### Selecting one of the crystals of three elements by its density

This search goes through 12 crystals of three elements to find a density of 2.651 g/cm³ within 0.400 g/cm³. The calculations use PET-OMat-S in UPET, one candidate at a time.

Below, each candidate is listed with its known mean atomic mass.

| candidate | mean atomic mass (u) |
|---|---|
| CoCuPt (half-Heusler) | 106 |
| PdPtSi2 (Pmn2_1) | 89 |
| KPd2O3 (R-3m) | 50 |
| CoIrRu (P3m1) | 117 |
| Ti2Nb4C3 (P-3m1) | 56 |
| Ga7Sb4P3 (Imm2) | 76 |
| Li4InH4 (I4/m) | 16 |
| FeNiIr2 (P-6m2) | 125 |
| KIrS2 (P-3m1) | 74 |
| NiPtSi2 (Pmc2_1) | 77 |
| TiGa2Ag (P-6m2) | 74 |
| ZnNi2C (Heusler) | 49 |

For crystals of three elements, earlier results link the mean atomic mass to the density. Those with a higher mean atomic mass mostly have a higher density. The search makes use of this trend.

1. The search starts with Ga7Sb4P3, which gives 4.900 g/cm³.
2. This result is too high, so the next candidate should have a lower mean atomic mass. It is Ti2Nb4C3, with a mean atomic mass of 56 u, and gives 6.651 g/cm³.
3. The value for Ti2Nb4C3 went the wrong way. This shows that the mean atomic mass is not the only factor. Since the value is too high, Li4InH4 is taken next for its lower mean atomic mass of 16 u. The result is 2.543 g/cm³.

The result agrees with the target of 2.651 g/cm³ within the tolerance. This crystal is the one looked for.